The question is what biaxial strain in the (0001) plane brings the maximum zone-centre phonon frequency without LO shift of PtS2 (CdI2 type) to 335.83 cm⁻¹, give or take 0.70 cm⁻¹. It is settled by rev-vdW-DF2 calculations in VASP. Calculations are limited to -3.6, -2.4, -1.2 and 0 %.

The search begins at -1.2 %, which gives 331.49 cm⁻¹. That is too low, and one run does not show which way to go. A second run at -2.4 % gives 335.77 cm⁻¹. That meets the target of 335.83 cm⁻¹ within the tolerance, so no further runs are needed.